Which of 16 films that contain strontium has a density of states near the Fermi level of 0.83 states/eV per atom, within 0.05 states/eV per atom? The density of states near the Fermi level is calculated with r2SCAN in VASP 6.6.1, one candidate at a time.

Previous calculations provide the mean nearest-neighbour distance for each candidate, shown in the table.

```
candidate         crystal structure    film  mean nearest-neighbour distance (Å)
SrCa3(111)               Cu3Au type   6.4 Å                               3.8594
SrPd2BiP(110)                  I4mm   4.4 Å                               2.5291
SrCd(110)                 CsCl type  16.9 Å                               3.4289
SrAlSi(11-20)                 P-6m2   8.5 Å                               2.7308
Sr2CuO4(001)                 I4/mmm   6.1 Å                               2.1125
SrSi2(110)                 I4_1/amd  10.9 Å                               2.6018
SrPd2Ge2(100)                I4/mmm   6.5 Å                               2.6231
SrHfSb2(11-20)                 R-3m   6.3 Å                               2.9555
SrCaN(110)                     P2/m   6.3 Å                               2.3720
SrAl4(100)                   I4/mmm  11.0 Å                               2.7951
SrCu2As2(100)                I4/mmm   8.3 Å                               2.5268
SrAl2GaAs(11-20)               P3m1   6.4 Å                               2.6573
Sr2CrO4(001)                 I4/mmm  12.6 Å                               2.1065
SrZrPI(11-20)                   R3m   6.0 Å                               2.7766
BaSr4(0001)                    R-3m  17.2 Å                               4.2554
SrSnP(001)                   P4/nmm   8.9 Å                               2.6342
```

Guide for the choice: in earlier results for films that contain strontium, the density of states near the Fermi level was mostly higher where the mean nearest-neighbour distance was larger.

SrCaN(110) comes first and gives 0.37 states/eV per atom. Too low, so next comes a crystal with a larger mean nearest-neighbour distance: SrHfSb2(11-20), at 2.9555 Å. It gives 0.84 states/eV per atom. The crystal fits the target 0.83 states/eV per atom. The search is finished.